Which of these 11 crystals that contain tantalum has a c-axis Drude plasma energy of 7.95 eV, within 0.20 eV? The c-axis Drude plasma energy is calculated with PBEsol in VASP, one candidate at a time. Here is the Fermi velocity for each candidate, taken from earlier calculations.

```
candidate  structure  mean Fermi velocity (×10⁵ m/s)
TiTaN           P3m1                            3.76
Ta2Ru         I4/mmm                            3.91
TaRhRu2       P4/mmm                            4.71
HfTaCN           R3m                            7.82
TiTaRe2         P4mm                            5.54
TaRhIr2       P4/mmm                            6.02
TiTaMo2       P4/mmm                            4.60
ZrTaCN        P4/mmm                            8.90
TaP          WC type                            3.65
ZrTaC2        P4/mmm                            7.50
Ta2Ge      CdI2 type                            3.98
```

The choice is guided by earlier results for crystals that contain tantalum, where the c-axis Drude plasma energy is mostly higher when the Fermi velocity is higher.

Starting with TiTaRe2, we get 5.50 eV. That is too low, so next comes a crystal with a higher Fermi velocity: HfTaCN, at 7.82 ×10⁵ m/s. It gives 5.65 eV. Since that is too low, we pick ZrTaCN, whose Fermi velocity is higher at 8.90 ×10⁵ m/s. Its result is 8.04 eV. That fits, so the search stops with this crystal.